Finding the right biaxial strain in the (010) plane for a target volume per atom in Hf2Ti2VSi3 (Pm)

Using PBE in the unnamed code, I looked for the biaxial strain in the (010) plane at which the volume per atom of Hf2Ti2VSi3 (Pm) equals 16.77 Å³ to within 0.02 Å³. Only the following settings could be computed: -1.5, -0.75, 0, +0.75 and +1.5 %.

I began with 0 %, which gives 16.55 Å³.

So far the value was too low. It is well established that stretching a crystal usually gives it more volume, so the next setting to try was +0.75 %, and it gave 16.66 Å³.

The linear estimate from the last two runs is about +1.50 %. The nearest setting I can use is +1.5 %, which gives 16.77 Å³.

Since this is within the tolerance, there was no need for another run.

Here is the full record of those runs, in the order they were made.

| strain (%) | volume per atom (Å³) |
|---|---|
| 0 | 16.55 |
| 0.75 | 16.66 |
| 1.5 | 16.77 |